Zn2SeS (Pmn2_1): the share of Zn replaced by Cd required for a specified lattice parameter b

We searched for the share of Zn replaced by Cd that brought the lattice parameter b of Zn2SeS (Pmn2_1) to 6.931 Å, within 0.020 Å, using Stillinger-Weber calculations performed with LAMMPS. The grid of settings comprised 0, 25, 50, 75 and 100 % only.

A first calculation was made at 100 % and gave 7.284 Å.

Since the result from the extreme setting used first was too high, all remaining candidates lay on one side of it. The run with 50 % followed and yielded 7.042 Å.

According to a linear estimate based on the last two runs, the target lay at about 27 %. The next run was therefore made at 25 %, giving 6.936 Å.

This lay close enough to the target of 6.931 Å, and the search stopped after three runs.